# Selection of crystals that contain tantalum by shear modulus

Question: which of 12 crystals that contain tantalum has a shear modulus of 186.41 GPa, within 5.00 GPa? Method: PET-OMat-S in UPET, one candidate per run. For each candidate, the formation energy is known from earlier calculations. The values follow.

```
candidate	formation energy (eV/atom)
Ta3Si4Ge2 (C2)	-0.37
ZrTaSi2 (Pmc2_1)	-0.68
TaNb2N3 (P-6m2)	-1.17
TaW4N5 (P-6m2)	-0.40
Ta3V3Sb2 (Pmm2)	-0.08
TaGaPt (half-Heusler)	-0.58
TaP (rock salt)	-0.41
TaNb5As6 (Amm2)	-0.63
Ta3Mn3Al2 (R3m)	-0.14
HfTa2C3 (Cmcm)	-0.79
TiTaAl2 (I4/mmm)	-0.33
Ta4V6SiSn (P-3m1)	-0.19
```

Earlier results for crystals that contain tantalum show that a higher formation energy mostly goes with a lower shear modulus. This guides the choice of candidates.

1. Starting with TaGaPt gives 61.62 GPa.
2. The result is below the target. The next candidate should have a lower formation energy. HfTa2C3, at -0.79 eV/atom, gives 188.95 GPa.

This crystal is the one sought. The search ends.